The biaxial strain in the (001) plane is varied until the density of TiO2 (Pbca) comes to 4.043 g/cm³, within 0.005 g/cm³. The runs use CHGNet 0.3.0 in the chgnet package. Only -1.5, -0.75, 0, +0.75 and +1.5 % are possible as settings for the runs.

A first run at 0 % gives 4.002 g/cm³. So far the result is too low. It is known that stretching a crystal usually lowers its density. This points to -1.5 % as the next setting, which gives 4.054 g/cm³. The target lies between the results at -1.5 % and 0 %, so the next run is at -0.75 %, between them. It gives 4.027 g/cm³. The target of 4.043 g/cm³ lies between the results for -1.5 % and -0.75 %, which are neighbouring settings. Neither result is within the tolerance. The closer one is -1.5 %, with 4.054 g/cm³. A straight line between the two results reaches the target at about -1.19 %.